This workflow searches 14 crystals of space group R-3m for a maximum zone-centre phonon frequency without LO shift of 237 cm⁻¹, accepting results within 20 cm⁻¹. Each candidate is calculated in turn with MACE-MPA-0 in MACE.

The mean atomic mass of each candidate is already known and is listed below.

```
candidate,mean atomic mass (u)
Sc3NO3,28.1
MgAg,66.1
Co3Rh,69.9
MgGa2Sb2,81.5
ZrV4N5,36.5
Mg3Zn2O5,28.4
MgZrBi2,133.4
Co3Cu3Sn2,75.6
In2Ni3Cu3,74.5
YInN2,57.9
CdSi2,56.2
MnCoNi6,58.3
SiSn,73.4
TaCu,122.2
```

Among crystals of space group R-3m, a higher mean atomic mass has mostly gone with a lower maximum zone-centre phonon frequency without LO shift in earlier results. The search uses this to decide which candidate to try. We begin with In2Ni3Cu3, which gives 205 cm⁻¹. Since the value is too low, Co3Rh is tried next because of its lower mean atomic mass of 69.9 u. Its result is 236 cm⁻¹. With this result inside the tolerance, the crystal sought has been found.